I searched 13 point defects in crystals that contain chlorine for a defect formation energy of 5.5 eV, allowing 0.2 eV. The calculations were made with PBE in Quantum ESPRESSO 7.5, one candidate after another. From earlier calculations, the outward shift of the neighbours of every candidate is already known. The values are as follows.

```
candidate  crystal structure                                                                        defect  mean outward shift of neighbours (Å)
FeH4Cl2O2               C2/m                                                   H vacancy, cell of 35 atoms                                 0.085
CsClO4                 F-43m                                                   O vacancy, cell of 23 atoms                                -0.545
K3Mn2Cl7              I4/mmm                                    K vacancy (12-fold site), cell of 23 atoms                                 0.015
CdCl2                      –                                           Cd vacancy, sheet, cell of 35 atoms                                 0.143
Zr2Ge2PCl               P4mm                                           Cl-on-Ge antisite, cell of 24 atoms                                 0.078
CsK3Cl4                Pm-3m                                                   K vacancy, cell of 31 atoms                                 0.220
CsScCl3             P6_3/mmc                                                  Sc vacancy, cell of 29 atoms                                 0.155
CsRbClF                 P4mm                                                   F vacancy, cell of 31 atoms                                 1.172
K3BrCl2                P-6m2                           K vacancy (next to 3 Br and 3 Cl), cell of 23 atoms                                 0.157
Cs2KScCl6              Fm-3m                                            K-on-Cs antisite, cell of 30 atoms                                -0.027
CsMgCl3             P6_3/mmc                                                  Cl vacancy, cell of 29 atoms                                -0.036
Au2BrCl               I4_1md  Cl-on-Br antisite, −2.4% biaxial strain in the (001) plane, cell of 32 atoms                                -0.052
RbNiCl3             P6_3/mmc                                                  Ni vacancy, cell of 29 atoms                                 0.236
```

Among point defects in crystals that contain chlorine, a larger outward shift of the neighbours has mostly gone together with a higher defect formation energy in earlier results, and this guided the search. Starting with the Ni vacancy in RbNiCl3, I obtained a defect formation energy of 1.8 eV. Since this falls short of the target, I turned to a crystal with a larger outward shift of the neighbours, namely the F vacancy in CsRbClF (1.172 Å), and obtained 5.6 eV. The search can stop here, as this crystal matches the target value, 5.5 eV.